A target minimum direct gap among crystals of space group I-4m2

Calculations with PBE in VASP 6.6.1 are run on 11 crystals of space group I-4m2 in turn. The aim is a minimum direct gap of 2.237 eV. The tolerance is 0.080 eV. The table below gives the known volume per atom of each candidate. The values are taken from earlier calculations.

<table>
<tr><th>candidate</th><th>volume per atom (Å³)</th></tr>
<tr><td>Be4CdSe5</td><td>19.490</td></tr>
<tr><td>Cd5Te2S3</td><td>29.833</td></tr>
<tr><td>ZrHfSiGeO8</td><td>11.531</td></tr>
<tr><td>NbInO4</td><td>14.539</td></tr>
<tr><td>Si9Sn</td><td>21.756</td></tr>
<tr><td>Al3SbAs2</td><td>25.661</td></tr>
<tr><td>MgZn4O5</td><td>12.346</td></tr>
<tr><td>LaNbSi2O8</td><td>12.124</td></tr>
<tr><td>Zn5Te3Se2</td><td>27.087</td></tr>
<tr><td>AlGa2SbP2</td><td>23.603</td></tr>
<tr><td>Al5BiSb4</td><td>30.821</td></tr>
</table>

Earlier results for crystals of space group I-4m2 show that those with a larger volume per atom mostly have a smaller minimum direct gap. This guides the choice of candidates.

Zn5Te3Se2 is calculated first. It gives 0.887 eV.

This result is too low. The next candidate therefore has a smaller volume per atom. It is Be4CdSe5, with a volume per atom of 19.490 Å³. Its result is 2.268 eV.

The sought crystal has been found. No further candidates are checked.